## Identifying which of the crystals of space group Cm meets a set mean nearest-neighbour distance

Among 9 crystals of space group Cm, a crystal with a mean nearest-neighbour distance of 2.1813 Å, within 0.0200 Å, was sought. Candidates were calculated one after another using PBEsol in the unnamed code. The table below gives the known mean atomic mass of each candidate.

```
candidate     mean atomic mass (u)
Mg2Cd3Te3Se2                  92.7
Si5GeSnC                      43.0
Ti3NbCN3                      36.3
Nb3Co6AgW3                    99.4
Al2InSb2As                    81.2
Zr2Nb3SiCN3                   54.3
ZnCd3Te2SeS                   96.1
ZnCdHg4Se6                   121.2
AlIn4Sb2P3                    82.3
```

For crystals of space group Cm, earlier results indicated that mean nearest-neighbour distance mostly rose with mean atomic mass, with a higher mean atomic mass giving a larger mean nearest-neighbour distance. Candidates were chosen accordingly.

The first candidate was Nb3Co6AgW3, with a mean nearest-neighbour distance of 2.4520 Å. The result was above the target, so the next candidate had a lower mean atomic mass. This was Zr2Nb3SiCN3 (54.3 u), which gave 2.1705 Å. Zr2Nb3SiCN3 met the target with 2.1705 Å, after two runs.